Which of 10 crystals that contain cadmium has a maximum zone-centre phonon frequency without LO shift of 646 cm⁻¹, within 20 cm⁻¹? The maximum zone-centre phonon frequency without LO shift is calculated for one candidate at a time with MACE-MPA-0 in MACE 0.3.16. Earlier calculations give the bulk modulus of every candidate, as set out in the following table.

| candidate | bulk modulus (GPa) |
|---|---|
| Zn3Cd2Se2S3 (R3m) | 55 |
| CaZn10Cd (P6/mmm) | 54 |
| Be4CdAu3 (R3) | 147 |
| Al2Cd3SnO8 (Cm) | 141 |
| MgCdSn2O4 (Pm) | 49 |
| Mg2Zn3CdTe6 (P3m1) | 40 |
| La2CdSi (Amm2) | 45 |
| Na2CdSiO4 (C222_1) | 64 |
| CdPb2S3 (P-3m1) | 56 |
| MgZn2CdTe4 (P-4m2) | 39 |

For crystals that contain cadmium, earlier calculations indicate that the maximum zone-centre phonon frequency without LO shift is mostly higher where the bulk modulus is higher. The selection of candidates follows this trend.

The first candidate is Mg2Zn3CdTe6, with a maximum zone-centre phonon frequency without LO shift of 264 cm⁻¹.

With the result below the target, Al2Cd3SnO8 follows, having a bulk modulus of 141 GPa, which is higher. Its result is 649 cm⁻¹.

With the target of 646 cm⁻¹ met within the tolerance, the search ends here, after two runs, with this crystal.